Searching crystals of space group C2/m for a target band gap

We look for a crystal among 10 crystals of space group C2/m whose band gap is 3.3 eV, to within 0.1 eV. Candidates are calculated one by one with PBE in SIESTA. The crystal structures were relaxed beforehand with a different method, PBEsol.

The mean atomic mass of each candidate is already known and is listed below.

| candidate | mean atomic mass (u) |
|---|---|
| Si3Ge2 | 45.9 |
| Y6ScInN8 | 50.3 |
| Co3PdPt2O6 | 64.1 |
| Mg2As2O7 | 28.2 |
| Y6ScAlN8 | 44.8 |
| Zr3Hf2N5 | 70.1 |
| Y6ScGaN8 | 47.5 |
| NbMnSi2Pb2 | 103.1 |
| Na6LiAgS4 | 31.7 |
| Co3Ir2Si10 | 56.1 |

Among crystals of space group C2/m, a higher mean atomic mass has mostly gone with a smaller band gap in earlier results. We use this to pick the next candidate.

Starting with Co3PdPt2O6, we obtain 0.0 eV.

The value lies below the target. The next candidate, Mg2As2O7, has a lower mean atomic mass of 28.2 u and yields 3.3 eV.

This is the crystal we were looking for, and the search ends here.